Among 9 crystals that contain titanium, I'm looking for one whose electronic permittivity comes to 5.18, within 0.09. Method: PBE in VASP, one candidate per run. We already have the band gap for all candidates from earlier calculations:

```
candidate     structure  band gap (eV)
ZrHf2TiO8            P2           2.98
Sr2TiPbO6          Amm2           0.90
Ba3Zr2TiO9        P-3m1           2.50
Mg2ZrTiO6          Amm2           3.05
ZrTiGe2O8            P2           2.52
LaTiSbO6           P312           2.81
KTi2BiO6         P4/mmm           1.81
ZrTiO4            P-4m2           2.37
BaZr2TiPb2O9       P3m1           2.59
```

Guide for the choice: in earlier results for crystals that contain titanium, those with a larger band gap mostly have a lower electronic permittivity.

1. Candidate 1 is ZrTiGe2O8, with an electronic permittivity of 4.88.
2. The result is below the target, so the next candidate should have a smaller band gap. ZrTiO4 has 2.37 eV and comes out at 6.85.
3. The last two results, joined by a straight line, point to a band gap of about 2.50 eV. Among the candidates left, Ba3Zr2TiO9 is nearest, with 2.50 eV, and gives 5.36.

Nothing found after three runs. The goal was 5.18, and the results point to a band gap somewhere between 2.50 eV and 2.52 eV. No candidate left to try sits in that range. The nearest value came from Ba3Zr2TiO9, with 5.36.